LaC2 (I4/mmm): which pressure gives a minimum optical phonon frequency of 333.9 cm⁻¹, to within 2.0 cm⁻¹? Calculations with PBEsol in VASP 6.6.1 should answer this. We are restricted to 0, 2.5, 5, 7.5 and 10 GPa. Any other setting cannot be run.

At 2.5 GPa the result is 301.6 cm⁻¹. The value is too low, but a single run gives no direction. Tried 7.5 GPa next and got 323.8 cm⁻¹.

A straight line through the last two runs reaches the target at about 9.8 GPa. Nearest available setting is 10 GPa, which gives 333.3 cm⁻¹. Inside the tolerance, so search finished. Total: three runs.